Selecting a crystal from crystals that contain cerium by its net spin moment per atom

Which of 12 crystals that contain cerium has a net spin moment per atom of 0.184 μB, within 0.020 μB? The net spin moment per atom is calculated for one candidate at a time with PBEsol in GPAW 26.7.0.

Before the search begins, the density of states near the Fermi level of each candidate is taken from earlier calculations and listed in the table that follows.

```
candidate           DOS within 0.2 eV of the Fermi level (states/eV per atom)
CeAlGe (I4_1md)                                                         2.143
CeRu2Si2 (I4/mmm)                                                       1.151
CePt (Cmcm)                                                             3.264
CeAlSi (I4_1md)                                                         2.047
CeTe (CsCl type)                                                        3.884
CePt (CsCl type)                                                        3.092
Li2CeP2 (P4/nmm)                                                        1.496
CeCoRu (Imma)                                                           1.523
CeFeRu (Imma)                                                           1.399
CeLuMgGe2 (Cmmm)                                                        1.362
CeIn3Ag2Rh (P-4m2)                                                      1.420
CeIn3Cd2Rh (P-4m2)                                                      1.276
```

Earlier results for crystals that contain cerium show that those with a higher density of states near the Fermi level mostly have a larger net spin moment per atom. The next candidate is chosen with this in mind. The search begins with CePt (CsCl type), which gives 0.378 μB. To bring the value down, the next candidate should have a lower density of states near the Fermi level. The choice is CeAlGe, at 2.143 states/eV per atom, which gives 0.303 μB. Because the value is too high, the search turns to CeCoRu, which has a lower density of states near the Fermi level (1.523 states/eV per atom). The calculation gives 0.221 μB. The last two results, joined by a straight line, meet the target at a density of states near the Fermi level of about 1.243 states/eV per atom. Of the remaining crystals, CeIn3Cd2Rh (1.276 states/eV per atom) is closest. It gives 0.087 μB. From the last two points, a straight line predicts a density of states near the Fermi level of roughly 1.455 states/eV per atom. The nearest remaining crystal is CeIn3Ag2Rh, with 1.420 states/eV per atom. It yields 0.096 μB. The result is below the target. The search therefore moves to a crystal with a higher density of states near the Fermi level, Li2CeP2 (1.496 states/eV per atom), which gives 0.173 μB. This value matches 0.184 μB within the tolerance, so this crystal is the one that was looked for.